In this exercise I search 12 crystals that contain calcium for a shear modulus of 50 GPa, within 3 GPa, calculating one candidate at a time with PBE in SIESTA. The table below lists the mean nearest-neighbour distance of each candidate, taken from earlier calculations.

| candidate | structure | mean nearest-neighbour distance (Å) |
|---|---|---|
| CaTiO3 | cubic perovskite | 2.1055 |
| CaSc2CO2 | I4/mmm | 2.2393 |
| Ca2AsH | P4/mmm | 2.5628 |
| CaCdGeSe3 | P-6 | 2.7528 |
| CaCdPCl | Pmm2 | 2.6396 |
| CaPd5 | P6/mmm | 2.7546 |
| CaCuO2 | P4/mmm | 2.0921 |
| CaCu5 | P6/mmm | 2.5770 |
| CaO | rock salt | 2.4177 |
| CaLa | CsCl type | 3.7020 |
| CaRuO3 | cubic perovskite | 2.1244 |
| SrCaAsBr | P4/mmm | 3.0747 |

Among crystals that contain calcium, earlier results show that a larger mean nearest-neighbour distance mostly comes with a lower shear modulus. So I use the mean nearest-neighbour distance to decide which candidate to try.

I start with CaO. The calculation gives 78 GPa.

The result is above the target. I therefore choose CaPd5, with a larger mean nearest-neighbour distance of 2.7546 Å, and get 50 GPa.

I have found my crystal. CaPd5 comes to 50 GPa, after two runs in total.